Question: at which isotropic strain does the volume per atom of Sr (hcp) reach 53.52 Å³, within 0.60 Å³? Answered with PBEsol calculations in the unnamed plane-wave code. Only the settings -4.35, -1, 0 and +1.72 % are open for runs.

At 0 % the calculation gives 52.34 Å³. The last result is too low, and a stretched lattice has more volume per atom. The next run therefore uses +1.72 % and gives 55.15 Å³. Neither 0 % nor +1.72 % gives a result within the tolerance, although the target of 53.52 Å³ lies between them and no setting lies between the two. The nearer result comes from 0 %: 52.34 Å³. Interpolating linearly gives roughly +0.7 % for the setting that would hit the target.